**Finding the right biaxial strain in the (100) plane for a chosen volume per atom in Ag3Sn (Pmmn)**

At which biaxial strain in the (100) plane does the volume per atom of Ag3Sn (Pmmn) reach 18.666 Å³, within 0.030 Å³? Calculations with r2SCAN in the unnamed code can answer this. Runs were possible at a fixed set of settings only. These were -2, -1, 0, +1 and +2 %.

The first run is at 0 %. It gives 18.826 Å³. It is known that stretching a crystal usually gives it more volume. With the value too high, the search turns to -2 %. The result there is 18.522 Å³. A linear estimate from the last two results points to about -1.1 %. We run the closest setting, -1 %, and get 18.663 Å³. This is close enough to the target of 18.666 Å³. The search stops after three runs.